### Which of the crystals that contain phosphorus has the required band gap

Exercise: which of 12 crystals that contain phosphorus has a band gap of 6.110 eV, within 0.200 eV? The band gap is calculated one candidate at a time with LAK in VASP 6.6.1. All structures had been relaxed with r2SCAN before these calculations were made.

The mean atomic mass is already known for each candidate:

\begin{tabular}{lr}
\hline
candidate & mean atomic mass (u) \\
\hline
Al4Sb3P (R3m) & 63.0 \\
Al2InAs2P (P3m1) & 58.3 \\
Al7GaP8 (Pm) & 31.6 \\
Hf5P3CN (Cm) & 101.1 \\
Pd2Sb2PI (P2\_1) & 102.4 \\
TaNb3AsP3 (Cm) & 78.4 \\
TaNb2P3 (Cm) & 76.6 \\
AlPO4 (C222\_1) & 20.3 \\
CsKPO3F (Pnma) & 38.6 \\
TaNbP2 (Pmm2) & 84.0 \\
Ga2In2AsP3 (R3m) & 67.1 \\
CsK3P2O6F2 (Pmn2\_1) & 31.9 \\
\hline
\end{tabular}

In earlier results for crystals that contain phosphorus, crystals with a higher mean atomic mass mostly have a smaller band gap. This rule, which applies to crystals that contain phosphorus, directs the search.

The first run concerns Al2InAs2P and gives 2.167 eV. The result falls short of the target. We therefore choose AlPO4, whose mean atomic mass is lower (20.3 u), and obtain 5.998 eV. This is the required crystal. The search took two runs.